The target is a minimum direct gap of 1.022 eV for Ge2SeS (Pmc2_1), with a tolerance of 0.020 eV. The number of layers is varied, and each setting is calculated with LDA in PySCF. The structures used here were relaxed with rev-vdW-DF2 before these calculations were made. Only the values 1, 2, 3 and 4 layers can be sampled in the calculations.

The starting point is 1 layer. It gives 1.301 eV. Run one used the outermost setting, and the value came out too high. The remaining settings are all on one side. The search moved to 2 layers. This run gave 1.190 eV. The last change helped but fell short. At 3 layers, further along, the result is 1.021 eV. This result lies close enough to the target of 1.022 eV. The search stops after three runs.